**Determining the biaxial strain in the (001) plane that yields a target mean nearest-neighbour distance in Co2NiSn2S2 (C2/m)**

For Co2NiSn2S2 (C2/m), the biaxial strain in the (001) plane is to be found at which the mean nearest-neighbour distance equals 2.302 Å within 0.001 Å. To this end, a series of calculations is performed in VASP with PBE. Runs were possible at -2.25, -1.5, -0.75 and 0 % only, and the discussion below is confined to these settings.

At 0 %, the initial calculation yields a value of 2.327 Å.

At -0.75 %, the calculation gives 2.321 Å. This setting was selected because the preceding value was too high and because stretching a crystal usually moves its atoms apart.

The last step moved the value in the right direction but not far enough. The next calculation is therefore made further on, at -1.5 %, and gives 2.312 Å.

A straight line through the last two results reaches the target at about -2.33 %. The nearest available setting is -2.25 %, which gives 2.303 Å.

The result agrees with the target of 2.302 Å to within the tolerance, so no further runs are required.